Screening crystals of space group Cm by band gap

To find a crystal with a band gap of 0.5 eV, within 0.1 eV, among 11 crystals of space group Cm, we calculate the band gap of the candidates one by one, with revPBE in Quantum ESPRESSO 7.5. The geometry of each crystal comes from an earlier relaxation with PBEsol. For every candidate we already have the mean atomic mass, and the table gives it.

| candidate | mean atomic mass (u) |
|---|---|
| HfNbAs4 | 95.2 |
| SrHfTaNbO8 | 55.7 |
| SrHfTa2O8 | 63.0 |
| HfMoAs4 | 95.7 |
| SnSeS | 76.6 |
| Ga5InSb6 | 99.5 |
| SnTeSe | 108.4 |
| NbWAsP3 | 74.1 |
| YGa5N6 | 43.5 |
| Si7Sn | 39.4 |
| MgGa2In2CdO8 | 45.3 |

In earlier results for crystals of space group Cm, the mean atomic mass and the band gap mostly move in opposite directions: a higher mean atomic mass tends to come with a smaller band gap. This informs which candidate we take.

The search begins with SnTeSe, whose band gap turns out to be 0.0 eV. That is too low, so we turn to a crystal with a lower mean atomic mass: Ga5InSb6, whose mean atomic mass is 99.5 u. It gives 0.0 eV. Too low. The next candidate, HfNbAs4, has a lower mean atomic mass of 95.2 u and gives 0.0 eV. Since the value is too low, we pick a candidate with a lower mean atomic mass. That is SnSeS, at 76.6 u, which yields 0.5 eV. That matches the target of 0.5 eV, so this crystal is the one sought.